**Finding a crystal with a specified change in volume per atom among point defects in crystals that contain sulfur**

Among 11 point defects in crystals that contain sulfur, we seek one with a change in volume per atom of 2.1 % within 0.2 %. The calculations use PET-OMat-S+D3(BJ) as implemented in UPET, one candidate at a time.

Earlier calculations give the distance to the site's neighbours of each candidate, as listed below.

```
candidate   crystal structure                                                                defect  mean distance to neighbours (Å)
CdHgTeS                    Cm                     25% Ga, +1.5% biaxial strain in the (11-20) plane                            2.519
SnS2                CdI2 type                    16.7% Ga, +1.6% biaxial strain in the (0001) plane                            2.511
MgAl2Se2S2               R-3m  Bi-doped, −2.4% biaxial strain in the (0001) plane, cell of 28 atoms                            2.711
PtSnS4                  P-3m1                                            As-doped, cell of 24 atoms                            2.497
MoSeS                  P6_3mc                                            Sb-doped, cell of 24 atoms                            2.731
Hf3TiSe3S5               P3m1                                            Bi-doped, cell of 48 atoms                            2.740
ZnCdSeS                  Pmm2                                             P-doped, cell of 32 atoms                            2.381
BaS                    I4/mmm                         25% Sb, +1% biaxial strain in the (001) plane                            3.309
Ga4Te2SeS                P3m1                                                              6.25% Hg                            2.639
In2SeS                 P6_3mc                                            Ga-doped, cell of 32 atoms                            2.533
W3MoSe3S5                  Cm                                            Bi-doped, cell of 24 atoms                            2.842
```

Earlier results for point defects in crystals that contain sulfur show that a larger distance to the site's neighbours mostly goes with a larger change in volume per atom. This trend guides the choice of candidates.

We start with P-doped ZnCdSeS, which gives 0.3 %. Since the value is below the target, we try Ga-doped In2SeS, with a larger distance to the site's neighbours of 2.533 Å. This gives -1.1 %. The result for Ga-doped In2SeS moved away from the target, against the rule of thumb. The distance to the site's neighbours is therefore not the only factor. The search continues. Since the value is below the target, we try Bi-doped W3MoSe3S5, with a larger distance to the site's neighbours of 2.842 Å. This gives 2.3 %. This lies within the tolerance, so this crystal is the one looked for.